Determination of the share of S replaced by Se that sets the formation energy of MoS2 (P6_3/mmc)

To find the share of S replaced by Se giving MoS2 (P6_3/mmc) a formation energy of −0.673 eV/atom (tolerance 0.020 eV/atom), a series of rev-vdW-DF2 calculations was run in Quantum ESPRESSO 7.5. Calculations are available only at the following settings: 0, 25, 50, 75 and 100 %.

A first calculation at 0 % yields −1.039 eV/atom. Because the first run was made at an end setting and gave a value below the target, the search can continue on one side only. The next run uses 25 % and gives −0.943 eV/atom. A straight line through the last two runs reaches the target at about 95 %. The nearest available setting is 100 %, which gives −0.683 eV/atom. The deviation from the target is within the tolerance, which ends the search.

The table below gives the complete sequence of runs.

```
share replaced (%)  formation energy (eV/atom)
0                                       −1.039
25                                      −0.943
100                                     −0.683
```